# The thickness of a film with (10-10) faces at which CdTe (P3_121) reaches a target band gap

Runs with PBE+D3(BJ) in VASP are used to determine the thickness of a film with (10-10) faces at which CdTe (P3_121) has a band gap of 0.64 eV, within 0.01 eV. All structures used here had previously been relaxed with PBEsol. The settings open to calculation are limited to 5.2, 9.1, 13.1 and 17 Å.

At 17 Å, the first calculation gives 0.59 eV. A value below the target from the first run, taken at an end of the range, leaves only one direction open. Next in that direction is 9.1 Å, with a result of 0.64 eV. This lies within the tolerance, so the search ends here.